We want to find the biaxial strain in the (0001) plane at which ZnS (P6_3mc) has a band gap of 1.77 eV, to within 0.02 eV, using PBEsol in VASP. The calculations can only be carried out at 0, +1.5, +3 and +4.5 %, so the answer has to come from among these settings.

A first run at 0 % comes out at 2.10 eV. The first run used the setting at the very end of the range, and its result came out too high. That leaves only the settings on one side of it, so the next run used +1.5 %, which gave 1.94 eV. Drawing a straight line through the last two results puts the target near +3.1 %, so we run at +3 %, the closest setting available, and get 1.77 eV. With that, the result sits within the tolerance of the target, and the search closes after three runs.